This page records a search for the biaxial strain in the (111) plane that brings the strain normal to the plane of BaTaO3 (cubic perovskite) to 2.112 % (tolerance 0.200 %), using LDA in VASP. Runs are possible at -2, -1, +1 and +2 % and at no other settings.

I started at -1 %, which gives 1.040 %.

The result so far is too low. Since a crystal that is stretched in a plane usually gets thinner across it, I moved to -2 %, which gives 2.109 %.

That is close enough to 2.112 %, so I ended the search here.